Using VASP 6.6.1 with PBEsol, we search for the share of Rb replaced by K at which the density of Rb3Au3Sb2 (R-3m) comes to 7.034 g/cm³ within 0.020 g/cm³. Runs are only possible at the following settings: 0, 33.3, 66.7 and 100 %.

At 66.7 %, the starting point, the result is 6.782 g/cm³. That falls short of the target, but with one point we cannot say which way to move. A run at 100 % gives 6.705 g/cm³. The result went in the wrong direction. A run at 0 %, on the other side, gives 7.045 g/cm³. This meets the tolerance, and the search ends here, having taken three runs in total.

The following table brings together each of the runs described above, kept in their original order.

| share replaced (%) | density (g/cm³) |
|---|---|
| 66.7 | 6.782 |
| 100 | 6.705 |
| 0 | 7.045 |